### A search among crystals of space group I4_1md for a wanted value of elastic constant C44

The aim was to find, among 10 crystals of space group I4_1md, a crystal whose elastic constant C44 is 13 GPa to within 2 GPa. Each candidate was calculated separately using SevenNet-0 in SevenNet 0.13.0.

From earlier calculations, the formation energy is already available for all candidates:

```
candidate  formation energy (eV/atom)
NbAs                          -0.6101
FeMoB2                        -0.4799
NbP                           -0.9620
TiMoB2                        -0.8855
YTaO4                         -3.2090
LaAuSi                        -0.8474
WAs                            0.0612
MoAs                          -0.1579
Al2TeS2                       -0.9221
TaAs                          -0.4764
```

Earlier results for crystals of space group I4_1md show that those with a higher formation energy mostly have a lower elastic constant C44, and this is used to guide the choice of candidates. Starting with FeMoB2, the result is 58 GPa. The value is too high. Moving to a higher formation energy, the next candidate was WAs, with 0.0612 eV/atom, and it gave 11 GPa. With this result, the crystal sought has been found, after two runs.